Here the goal is a maximum lasting d-shell moment of 4.59 μB, to within 0.20 μB, among 16 crystals that contain oxygen. I did the calculations one by one with PBEsol+DMFT in w2dynamics. The structures were relaxed beforehand with PBEsol, not with the method used for these values. DMFT describes the paramagnet at 600 K.

I collected the maximum instantaneous d-shell moment of the candidates from earlier calculations in this table:

| candidate | structure | max. instantaneous moment of a d shell (μB) |
|---|---|---|
| ScCrO3 | R3c | 3.03 |
| Ba2NiCu2Se2O2 | I4/mmm | 1.52 |
| CuO | rock salt | 0.96 |
| TiZnO3 | R-3 | 1.17 |
| SrNiO2 | P4/mmm | 1.84 |
| MgVO3 | Cmcm | 1.58 |
| FeSbO3 | R3c | 4.73 |
| RuWMoO8 | Cm | 1.58 |
| Ba2CoCu2Se2O2 | I4/mmm | 2.70 |
| Cd5CuO6 | P31m | 0.98 |
| SrCuO2 | P4/mmm | 0.75 |
| LiCuIr2O6 | R3 | 1.01 |
| NbSi3O8 | Cmmm | 1.47 |
| SmCuO3 | cubic perovskite | 0.95 |
| Fe2N2O7 | C2/m | 4.80 |
| Ca2NiPtO6 | P-3m1 | 1.18 |

Earlier results for crystals that contain oxygen suggest that the maximum lasting d-shell moment is mostly larger when the maximum instantaneous d-shell moment is larger. That guided my choice. First I calculated RuWMoO8 and got 0.33 μB. The value is too low, so Fe2N2O7 is tried next for its larger maximum instantaneous d-shell moment of 4.80 μB. It gives 4.78 μB. This is the one, and the search ends here.